# The band gap of AlF3 (R-3c) as a function of biaxial strain in the (0001) plane

For AlF3 (R-3c), we want the biaxial strain in the (0001) plane at which its band gap equals 7.60 eV within 0.02 eV. Runs with PBEsol in VASP settle this. Calculations were possible only at 0, +1, +2 and +3 %.

The search begins at 0 %, with a result of 7.78 eV.
Because the starting setting was already at the edge of the range, a result that is too high leaves the search with only one direction to move in. Trying +1 % next gives 7.71 eV.
From the last two runs, a linear estimate gives about +2.6 %. We take the nearest available setting, +3 %, and obtain 7.55 eV.
Going by a straight line through the last two runs, the target lies at about +2.4 %. So the next run is at +2 %, the nearest possible setting, which gives 7.63 eV.
The search ends without a match. The target of 7.60 eV falls between the results for the neighbouring settings +2 % and +3 %, but both miss it by more than the tolerance. Of the two, +2 % comes closest with 7.63 eV, and a straight line between them meets the target at about +2.4 %.